At what biaxial strain in the (100) plane does the strain normal to the plane of HfGeSn2O8 (Pmmm) reach 0.5 %, to within 0.1 %? This question is addressed here by calculations with r2SCAN in VASP 6.6.1. The set of settings at which calculations were possible is limited to -1.6, -0.8, +0.8 and +1.6 %.

The first calculation, at −1.6 %, gives 1.1 %. The search has so far produced a value that is too high. As a crystal that is stretched in a plane usually gets thinner across it, the next run is made at +0.8 %, which returns −0.5 %. A straight line through the last two results reaches the target at about −0.70 %. The nearest available setting is −0.8 %, which gives 0.6 %. Since this agrees with the target of 0.5 % to within the tolerance, the search concludes after three runs.